A search of crystals that contain niobium by minimum direct gap

Among 14 crystals that contain niobium, I searched for one with a minimum direct gap of 3.340 eV, within 0.100 eV. The calculations used HSE06@PBE in GPAW, one candidate per run. I took structures that had already been relaxed with PBE.

This table lists the known mean atomic mass of every candidate.

```
candidate               mean atomic mass (u)
NaNbS2 (P6_3/mmc)                      45.00
NbAlO4 (Imm2)                          30.65
Nb3Ga3N8 (Pm)                          42.85
NaLiTaNbO6 (C2)                        39.98
KNbSO2 (P4mm)                          39.21
LiNbO3 (R-3c)                          29.57
Nb2Pb2O7 (Fd-3m)                       64.75
Nb3O7F (Cmmm)                          37.25
LaNbPb2O6 (Amm2)                       74.22
NbSbO5 (Cc)                            42.09
Rb2TaNbO6 (P4/mmm)                     54.08
LiNbO3 (R-3)                           29.57
SrLi2Nb2O7 (I4/mmm)                    33.28
Ca4TaNbAl2O12 (I4/mmm)                 34.01
```

For crystals that contain niobium, earlier results link the two properties in opposite directions. Those with a higher mean atomic mass mostly have a smaller minimum direct gap. I picked candidates on that basis.

The search began with LiNbO3 (R-3c). That gives 4.532 eV. The result is above the target. I moved to a crystal with a higher mean atomic mass, NbSbO5 with 42.09 u. It comes out at 3.776 eV. A straight line through the last two points suggests a mean atomic mass of about 49.31 u. So I took NaNbS2, at 45.00 u, the closest remaining match. That gives 1.827 eV. A straight line through the last two results puts the target at a mean atomic mass of about 42.74 u. Nb3Ga3N8 comes nearest among those left, at 42.85 u. It gives 3.334 eV. So this is the crystal that meets 3.340 eV.